Problem: which of 11 crystals that contain oxygen has a density of 6.860 g/cm³ within 0.200 g/cm³? The density is calculated one candidate at a time with PBEsol in VASP.

The mean atomic mass of each candidate, known beforehand, is given in the table.

| candidate | structure | mean atomic mass (u) |
|---|---|---|
| LiBe2BO3F2 | R32 | 13.5 |
| AlInGeSnO6 | R3 | 42.9 |
| V2GaInO8 | P2 | 34.5 |
| Ag2GePbO4 | P-6m2 | 69.9 |
| Cu2PdPtO4 | P2/m | 61.6 |
| Al4AgAu3O8 | Imm2 | 58.4 |
| Gd2SbO2 | I4/mmm | 93.7 |
| KYTi2O6 | P4/mmm | 32.0 |
| HfSnO4 | Pmmm | 60.2 |
| Na2HfVO4 | P4/mmm | 42.4 |
| Ba2Ti3PbO9 | P4/mmm | 51.3 |

For crystals that contain oxygen, earlier results indicate that the density is mostly higher where the mean atomic mass is higher. The search uses this as a guide.

Run 1: LiBe2BO3F2, 2.414 g/cm³.

Since the value lies below the target, HfSnO4 is chosen for its higher mean atomic mass of 60.2 u. It yields 8.131 g/cm³.

A linear estimate gives about 49.8 u for the mean atomic mass required. Among the candidates not yet calculated, Ba2Ti3PbO9 is closest at 51.3 u. Its result is 6.840 g/cm³.

The tolerance is met, and this crystal is the one looked for. The search took three runs.